### Finding a crystal of a chosen bulk modulus among crystals that contain tin

Which of 8 crystals that contain tin has a bulk modulus of 37 GPa, within 7 GPa? Candidates are calculated one after another with SevenNet-l3i5+D3(BJ), run in SevenNet.

Values of mean nearest-neighbour distance from earlier calculations are given for each candidate in the table below.

```
candidate,structure,mean nearest-neighbour distance (Å)
Hf2GeSnO8,Immm,1.983
Ca4HfSn3O12,P-1,2.129
SiGe2SnO8,Immm,1.855
GeSn3O8,P2/m,2.003
HfSnSe3S,P3m1,2.653
CdSnO3,R32,2.129
Cs2SnI3Cl3,R3m,2.917
TiSn2Se3S3,P3m1,2.582
```

Previous results for crystals that contain tin indicate that a larger mean nearest-neighbour distance mostly comes with a lower bulk modulus. Candidates were chosen with this in mind. For Hf2GeSnO8, taken first, the bulk modulus is 206 GPa. To bring the result down, HfSnSe3S is calculated next, with a larger mean nearest-neighbour distance of 2.653 Å. It gives 37 GPa. With this, a crystal matching the target of 37 GPa is identified. The search ends here.